Finding a crystal with the right elastic constant C12 among crystals of two elements

Which of these 13 crystals of two elements has an elastic constant C12 of 35.95 GPa? We accept anything within 5.00 GPa and check candidates one by one with MS2 calculations in GPAW.

Each candidate's volume per atom is already known from earlier calculations, and the table collects them:

\begin{tabular}{lr}
\hline
candidate & volume per atom (Å³) \\
\hline
ZnO (rock salt) & 9.7 \\
CdTe (wurtzite) & 34.2 \\
InP (zinc blende) & 25.6 \\
InAs (zinc blende) & 28.2 \\
GaAs (zinc blende) & 23.0 \\
AlSb (zinc blende) & 29.3 \\
MgO (rock salt) & 9.3 \\
PbSe (rock salt) & 28.7 \\
CeS (rock salt) & 22.5 \\
NbMo (CsCl type) & 16.5 \\
TaC (rock salt) & 11.0 \\
GaSb (zinc blende) & 28.5 \\
PbS (rock salt) & 26.2 \\
\hline
\end{tabular}

Earlier results for crystals of two elements show that those with a larger volume per atom mostly have a lower elastic constant C12, and we use this to guide the choice.

We start with MgO, and its elastic constant C12 comes out as 93.51 GPa. The result exceeds the target. The next choice, NbMo, has a larger volume per atom of 16.5 Å³ and gives 141.92 GPa. That went the wrong way: NbMo took us away from the target. The volume per atom is only a rough guide. With the result too high, we turn to CdTe, which has a larger volume per atom (34.2 Å³). Result: 33.49 GPa. This result is close enough to 35.95 GPa, which makes it the crystal we were after.